Screening crystals that contain beryllium for a target elastic constant C11

Which of 8 crystals that contain beryllium reaches an elastic constant C11 of 100.06 GPa, within 2.00 GPa? To answer this, I computed the elastic constant C11 of one candidate at a time with PET-MAD-S 1.6+D3(BJ) in UPET 0.3.1.

Table 1 lists the formation energy of each candidate, taken from earlier calculations.

```
candidate    structure  formation energy (eV/atom)
Zn2BeHg2Te5        R3m                      -0.345
MgBeHgS3          P3m1                      -0.974
Zn3BeS4           P3m1                      -1.081
Be2GaCuS4        I-42m                      -1.021
BeCdSeS            R3m                      -0.870
Be3CdSeS3         P3m1                      -1.010
Zn3Be2SeS4         R3m                      -1.048
BeCdSeS           P3m1                      -0.767
```

I chose candidates using a trend seen in earlier results for crystals that contain beryllium: those with a higher formation energy mostly have a lower elastic constant C11.

The first candidate was Zn3BeS4, for which I obtained an elastic constant C11 of 132.25 GPa. This is too high, so I turned to a crystal with a higher formation energy: BeCdSeS (P3m1), whose formation energy is -0.767 eV/atom. It gave 85.56 GPa. A straight line through the last two results puts the target at a formation energy of about -0.865 eV/atom. Of the remaining candidates, BeCdSeS (R3m) comes closest, at -0.870 eV/atom, and it gave 99.91 GPa. With this result inside the tolerance, I identified this crystal as the one sought.